Our goal is a crystal with a minimum direct gap of 1.26 eV, within 0.20 eV, chosen from 8 crystals of space group Fmm2. The calculations use PBEsol in GPAW 26.7.0, and we run them for one candidate at a time. The atomic positions and cell shapes come from an earlier relaxation with PBE. To guide the search, we can use the mean atomic mass, which is known for all candidates. Here it is:

| candidate | mean atomic mass (u) |
|---|---|
| AlGaIn2N4 | 47.80 |
| Mg2Zn2TeSe3 | 67.99 |
| ZrSi3O8 | 25.29 |
| Si3CO8 | 18.69 |
| Al2Ga2PN3 | 33.30 |
| Si3SnO8 | 27.58 |
| SiSnSe4 | 77.11 |
| Li3PSe2S2 | 34.23 |

Among crystals of space group Fmm2, a higher mean atomic mass mostly goes together with a smaller minimum direct gap, as earlier results show. This gives us a useful hint for choosing the next candidate.

To begin, we calculate Si3CO8 and obtain a minimum direct gap of 5.44 eV.

The result is above the target. Moving to a higher mean atomic mass leads to Mg2Zn2TeSe3, whose mean atomic mass is 67.99 u. The calculation gives 1.42 eV.

We can stop here: this crystal meets the target of 1.26 eV.